Which of the 13 crystals of space group Cm has a volume per atom of 29.938 Å³? A result within 0.700 Å³ is accepted, and the volume per atom is obtained for each candidate separately from SevenNet-0+D3(BJ) calculations in SevenNet 0.13.0.

The search is guided by the mean atomic mass, which is known for each candidate and given in the table below.

\begin{tabular}{lr}
\hline
candidate & mean atomic mass (u) \\
\hline
AlIn2AsN2 & 59.9 \\
Si4SN4O & 21.6 \\
NaLiTaNbO6 & 40.0 \\
AlIn2PN2 & 52.6 \\
Ga3AlN4 & 36.5 \\
TaNbAl2O8 & 38.0 \\
ZnBe5O6 & 17.2 \\
Ga3In3Se4S2 & 77.8 \\
GaAlN2 & 31.2 \\
Hf3Se2S4 & 91.3 \\
Bi2Sb2Te3Se3 & 128.1 \\
ZrTi3S7O & 39.6 \\
HgCdSe2 & 117.7 \\
\hline
\end{tabular}

Earlier results for crystals of space group Cm show a tendency for a higher mean atomic mass to go with a larger volume per atom, and this tendency guides the search.

The first candidate is NaLiTaNbO6, and its volume per atom is found to be 15.491 Å³.

Since the result falls short of the target, the next candidate should have a higher mean atomic mass. Bi2Sb2Te3Se3 is chosen (128.1 u), and 29.829 Å³ is obtained.

The search is concluded here, as this crystal gives the required value.